# Data on MoSe2 (P6_3/mmc): pressure and the resulting density

The question is which pressure gives MoSe2 (P6_3/mmc) a density of 7.29 g/cm³, within 0.02 g/cm³. It is answered by calculations with PBE+D3(BJ), carried out in GPAW 26.7.0. Calculations are available only at the following settings: 0, 1, 2 and 4 GPa.

At 0 GPa, the first run yields 7.14 g/cm³. Because pressure raises the density, a value that is too low points the search towards 2 GPa, where the result is 7.39 g/cm³. A straight line through the last two runs reaches the target at about 1.2 GPa. The nearest available setting is 1 GPa, which gives 7.28 g/cm³. As this falls within the tolerance, the search is complete.